On the pressure at which ZnS (zinc blende) attains a set volume per atom

The pressure is to be found at which ZnS (zinc blende) has a volume per atom of 19.47 Å³, within 0.10 Å³. Calculations are done with PBE in VASP. Calculations are possible at 0, 2.5, 5, 7.5 and 10 GPa and at no other setting.

A first run at 0 GPa gives 20.18 Å³. The value so far is too high. Since pressure lowers the volume per atom, 5 GPa was run next. It gave 18.96 Å³.

A linear estimate from the last two runs puts the target near 2.9 GPa. The closest setting available is 2.5 GPa, which gives 19.52 Å³. With this, the target of 19.47 Å³ is matched within the tolerance. The search ends here.